Problem: among 11 crystals of four elements, find one with a heat capacity at 300 K within 0.2 J/(K·mol of atoms) of 23.7 J/(K·mol of atoms). Method: PET-OMAD-S, in UPET 0.3.1, calculating one candidate after another. Before the search, we gather the volume per atom of each candidate from earlier calculations into a table.

| candidate | volume per atom (Å³) |
|---|---|
| Al2BAsP2 (I-4m2) | 17.892 |
| ZnCdTeSe (Pmm2) | 27.993 |
| K4Li4Se3S (I4mm) | 23.090 |
| Sc4Ni3PdSb4 (P-43m) | 18.967 |
| Ba2NbAlO6 (Fm-3m) | 12.553 |
| Al4SbAs2P (R3m) | 23.647 |
| Li4Al4SiGe3 (P-43m) | 17.467 |
| ZrHf2C2N (I4mm) | 12.097 |
| LuBi2BrO4 (P4/mmm) | 16.887 |
| SrW2PbO8 (I-4) | 14.638 |
| GaB2SbAs2 (I-4m2) | 17.830 |

Among crystals of four elements, a larger volume per atom mostly goes with a higher heat capacity at 300 K, according to earlier results. This helps us choose the next candidate.

1. Our first choice is LuBi2BrO4, which gives 22.3 J/(K·mol of atoms).
2. This is too low, so we turn to a crystal with a larger volume per atom: K4Li4Se3S, with 23.090 Å³. It gives 23.8 J/(K·mol of atoms).

Since this crystal meets the target, the search is finished after two runs.